The aim is to find the biaxial strain in the (10-10) plane at which MnS (R-3m) has a volume per atom of 16.2 Å³, to within 0.1 Å³. Calculations were performed with PBEsol using VASP. The search is restricted to the computed settings, namely -1.5, 0, +1.5 and +3 %.

The first run, at 0 %, gives 15.9 Å³. As stretching a crystal usually gives it more volume, and the value obtained so far was too low, the search continued with +3 %. The result was 16.5 Å³. On a straight line through the last two results, the target lies at approximately +1.5 %. At +1.5 %, the closest available setting, the value is 16.2 Å³. As the result falls within the tolerance, the search is complete.